Goal: find which of 8 crystals with the antifluorite structure comes to an elastic constant C12 of 78.58 GPa, within 3.00 GPa. I ran LDA in VASP 6.6.1, one candidate after another. Earlier calculations already give the formation energy for all candidates. Here they are:

```
candidate,formation energy (eV/atom)
K2S,-1.18
Zn2Si,0.12
Na2Te,-0.92
Mg2Si,-0.18
Na2Se,-1.07
Ag2Se,0.04
Na2S,-1.16
Li2S,-1.46
```

The choice follows a trend seen earlier among crystals with the antifluorite structure, where a higher formation energy mostly goes with a higher elastic constant C12.

I started with Na2Te, which gives 15.72 GPa.

That is too low, so next is a crystal with a higher formation energy: Zn2Si, with 0.12 eV/atom. It gives 78.61 GPa.

That is close enough to 78.58 GPa, so the search ends with this crystal.